This section looks for a crystal among 11 crystals that contain oxygen whose volume per atom is 11.9 Å³, within 0.1 Å³. Candidates are calculated one after another with CHGNet 0.3.0 in the chgnet package.

Already available for all candidates is the mean atomic mass, given in this table.

```
candidate  structure  mean atomic mass (u)
Mn3Co2O5        R-3m                 36.27
CaTiO3          Amm2                 27.19
TiSnPb2O6      Fm-3m                 67.70
Zr2HfSnO8       Amm2                 50.64
ZnFeNiO4        Imma                 34.84
SiO2        I4_1/amd                 20.03
AlFeO3           R3c                 26.16
SrCaO4          I422                 31.95
HfTiO2          P321                 64.59
LiSiNO        Pca2_1                 16.26
K3ScV2O8       P-3m1                 28.01
```

Among crystals that contain oxygen, a higher mean atomic mass has mostly gone with a larger volume per atom in earlier results, and the search uses this as a guide.

1. A first calculation for SiO2 yields a volume per atom of 8.7 Å³.
2. Too low. The search turns to Zr2HfSnO8, whose mean atomic mass of 50.64 u is higher, and finds 11.7 Å³.
3. The result falls short of the target. Moving to a higher mean atomic mass, the next candidate is HfTiO2 (64.59 u), which gives 11.9 Å³.

With this result, the search has found its crystal.